### Tuning the volume per atom of TaNbCN (P3m1) through the strain along [0001] under uniaxial stress

The aim of this part of the work was to locate the strain along [0001] under uniaxial stress for which the volume per atom of TaNbCN (P3m1) equals 11.40 Å³ within a tolerance of 0.02 Å³. The calculations were carried out with PET-OMat-S in UPET 0.3.1. Since runs are possible only at -2.4, -1.2, 0, +1.2 and +2.4 %, the answer is restricted to these values.

At −1.2 %, the initial run gives 11.25 Å³. It is known that stretching a crystal usually gives it more volume. As the current result was too low, this pointed to 0 % as the next setting, and the run there gave 11.33 Å³. The straight line defined by the last two results crosses the target at approximately +1.1 %, so the next run was made at +1.2 %, the nearest available setting. It yields 11.41 Å³. The result is thus within the tolerance, and the search concluded after three runs in total.